Which of 13 crystals of two elements has a density of 7.9 g/cm³, within 0.4 g/cm³? Calculations in VASP 6.6.1 with r2SCAN answer this, one candidate after another.

The table below lists the mean atomic mass of each candidate. These values are already known.

| candidate | structure | mean atomic mass (u) |
|---|---|---|
| Hf2Ga | I4/mcm | 142.23 |
| TiS | P4/nmm | 39.96 |
| Ga2Pd | antifluorite | 81.96 |
| ZnRe | CsCl type | 125.80 |
| VPt | CsCl type | 123.01 |
| AuBr | I4_1/amd | 138.44 |
| Si3Sn2 | C2/m | 64.33 |
| SrO | CsCl type | 51.81 |
| TaSn | P6_3/mmc | 149.83 |
| MgO | wurtzite | 20.15 |
| VSe | WC type | 64.96 |
| Ge5C | P3m1 | 62.53 |
| LuH2 | fluorite | 59.00 |

Earlier results for crystals of two elements show a pattern. Those with a higher mean atomic mass mostly have a higher density. This guides our choice among them.

The first candidate is Ge5C. Its density comes out at 5.4 g/cm³. The value is too low. We therefore choose a crystal with a higher mean atomic mass. That crystal is Ga2Pd, with 81.96 u. It gives 7.9 g/cm³. This is within the tolerance of the target. This crystal is the one we were looking for.